Out of 10 crystals of four elements, we want one whose volume per atom comes to 13.9 Å³, with a tolerance of 0.2 Å³. The volume per atom is computed with PBE+U in VASP 6.6.1, one candidate after another.

Each candidate comes with a known mean atomic mass, listed below.

```json
[
  {"candidate": "Gd2Fe2CoSi9", "structure": "Cmcm", "mean atomic mass (u)": 53},
  {"candidate": "V3Ag2SnO8", "structure": "Cc", "mean atomic mass (u)": 44},
  {"candidate": "Na2MnFeO3", "structure": "P2_12_12_1", "mean atomic mass (u)": 29},
  {"candidate": "BaCa2Fe6O12", "structure": "P-6", "mean atomic mass (u)": 35},
  {"candidate": "V3Cu4SbO8", "structure": "C2/m", "mean atomic mass (u)": 41},
  {"candidate": "SrMn2Si2O8", "structure": "P1", "mean atomic mass (u)": 29},
  {"candidate": "Mn4Zn3O6F6", "structure": "I-43m", "mean atomic mass (u)": 33},
  {"candidate": "RbMnHg3F9", "structure": "P-6c2", "mean atomic mass (u)": 65},
  {"candidate": "Mg2ZrSiO6", "structure": "R3", "mean atomic mass (u)": 26},
  {"candidate": "LiAlNi3O5", "structure": "C2/m", "mean atomic mass (u)": 29}
]
```

For crystals of four elements, earlier results suggest that the mean atomic mass and the volume per atom rise together: a higher mean atomic mass mostly means a larger volume per atom. The choice of candidate follows this rule. Our first candidate, Mn4Zn3O6F6, gives a volume per atom of 14.5 Å³. Too high. We pick SrMn2Si2O8, whose mean atomic mass is lower at 29 u, and obtain 13.8 Å³. That matches the target within the tolerance, and the search ends with this crystal.